To find where the density of AlAs (zinc blende) equals 3.713 g/cm³ within 0.006 g/cm³, we vary the biaxial strain in the (001) plane and calculate each setting with r2SCAN in VASP 6.6.1. We compute this quantity only at -1.5, -0.75, 0, +0.75 and +1.5 %.

The search begins at +0.75 %, which yields 3.672 g/cm³. With the current value too low, we turn to 0 %, because stretching a crystal usually lowers its density. This run yields 3.700 g/cm³. This moves toward the target without reaching it. A further step to -0.75 % gives 3.730 g/cm³. The results for -0.75 % and 0 % enclose the target of 3.713 g/cm³, but the available settings do not allow a closer approach. The nearest result comes from 0 % and equals 3.700 g/cm³. Linear interpolation gives an estimate of about -0.32 % for the target.

The runs appear below in the sequence in which we performed them.

| strain (%) | density (g/cm³) |
|---|---|
| 0.75 | 3.672 |
| 0 | 3.700 |
| -0.75 | 3.730 |